# Which strain along [11-20] under uniaxial stress gives LiGaO2 (R-3m) the wanted band gap

The band gap of LiGaO2 (R-3m) is to be brought to 6.511 eV (tolerance 0.010 eV) by varying the strain along [11-20] under uniaxial stress. Each run uses PBE0@PBE in GPAW. Geometries come from an earlier relaxation with PBEsol. Runs can be set up at -1.2, 0, +1.2 and +2.4 %. Intermediate settings are not possible.

Initial setting +1.2 %. Result: 6.367 eV. Too low. One run does not show which way to go, so a second run at +2.4 %: 6.259 eV. A straight line through the last two runs reaches the target at about -0.4 %. Nearest available setting 0 %: 6.474 eV. Still short of the target. Next run further on, at -1.2 %: 6.518 eV. The target was 6.511 eV, and this result is within tolerance. Done.